Question: which of 9 crystals that contain calcium has a density of 3.26 g/cm³, within 0.09 g/cm³? The density is calculated with PBEsol in SIESTA, one candidate at a time. For every candidate, the mean atomic mass is already known. It is listed below.

```
candidate      structure  mean atomic mass (u)
Sr2CaMoO6          Fm-3m                    41
Ca2ZnCl2O2        I4/mmm                    35
Ca3MgF8             Cmmm                    25
CaBrCl      half-Heusler                    52
CaBe3O4            P-62c                    16
Ca3Ag3BiP2           P-6                    79
K5Ca2P3           I4/mmm                    37
BaCaTi2O6          Fm-3m                    37
CaMg2Pb           P4/mmm                    74
```

Earlier results for crystals that contain calcium show that a higher mean atomic mass mostly goes with a higher density. This guides the choice.

Starting with Sr2CaMoO6 gives a density of 4.87 g/cm³. Above the target. A lower mean atomic mass is needed, so CaBe3O4 comes next, with 16 u. Its result is 2.78 g/cm³. A straight line through the last two points meets the target near a mean atomic mass of 22 u. Among those left, Ca3MgF8 is nearest with 25 u. Its result is 3.27 g/cm³. This is the one that was looked for, with the target of 3.26 g/cm³ met.